Calculations at the LDA level in GPAW were used to locate the thickness of a hydrogen-capped film with (110) faces at which SiC (zinc blende) attains a band gap of 2.00 eV, to within 0.01 eV. Prior to these calculations, all structures were relaxed with PBE. Runs can be carried out only at 4.7, 6.2, 7.8 and 9.3 Å, with no intermediate settings.

At 4.7 Å, the initial run returns 2.60 eV. With the first run placed at one end of the range of settings and its result too high, all remaining candidates lie on a single side. Among them, 7.8 Å comes next, and it gives 1.99 eV. The value is within the tolerance, which ends the search.